For 11 crystals that contain lead, the elastic constant C44 is not yet known. The crystal that reaches 33.5 GPa, within 2.0 GPa, is located by calculating the candidates successively with MACE-MPA-0 in MACE. Previous calculations have established the formation energy of all candidates. The values are collected in the table that follows.

\begin{tabular}{lrr}
\hline
candidate & structure & formation energy (eV/atom) \\
\hline
CaNb2PbO6 & P4/mmm & -2.455 \\
Ba2NbPbO6 & P4/mmm & -2.440 \\
BaPbO2 & P4/mmm & -1.841 \\
Ti12TlSnPb2 & P-6m2 & -0.115 \\
Ge3Sn2Pb3 & P3m1 & 0.219 \\
Al2Ni7Pb2 & P-6m2 & -0.042 \\
Li6PtPb2 & P-62m & -0.320 \\
HfTi2Pb3O9 & P-3m1 & -2.528 \\
ZrTaPb2O6 & P4/mmm & -2.388 \\
BaCa2PbS & P4/mmm & -1.010 \\
ZnPbBi2O6 & R3 & -1.277 \\
\hline
\end{tabular}

The choice follows a trend seen in earlier results for crystals that contain lead, in which a higher formation energy mostly goes with a lower elastic constant C44.

1. Starting with HfTi2Pb3O9, one obtains an elastic constant C44 of 72.1 GPa.
2. A higher formation energy is called for, as the last value was too high. For Li6PtPb2, with a formation energy of −0.320 eV/atom, the calculation gives 7.3 GPa.
3. A straight line through the preceding two results points to a formation energy of about −1.213 eV/atom. The candidate nearest this value is ZnPbBi2O6 (−1.277 eV/atom), for which 22.1 GPa is obtained.
4. Drawing a straight line through the last two points, one expects the target at a formation energy of roughly −2.014 eV/atom. BaPbO2, with −1.841 eV/atom, lies nearest to this and yields 33.5 GPa.

This crystal is the one sought, and the search concludes after four runs.